## In search of the right biaxial strain in the (0001) plane: the density of Ti2Pt2SiGe (R3m)

The aim here is to find the biaxial strain in the (0001) plane at which Ti2Pt2SiGe (R3m) attains a density of 9.18 g/cm³, to within 0.01 g/cm³. The answer comes from calculations with PBE, run in GPAW. Calculations are available only at the following settings: -0.8, 0, +0.8 and +1.6 %.

A first calculation at 0 % yields 9.28 g/cm³.

It is well established that stretching a crystal usually lowers its density. As the current result was too high, the setting +0.8 % was the sensible next choice, and it returned 9.18 g/cm³. The result falls within the tolerance, which concludes the search.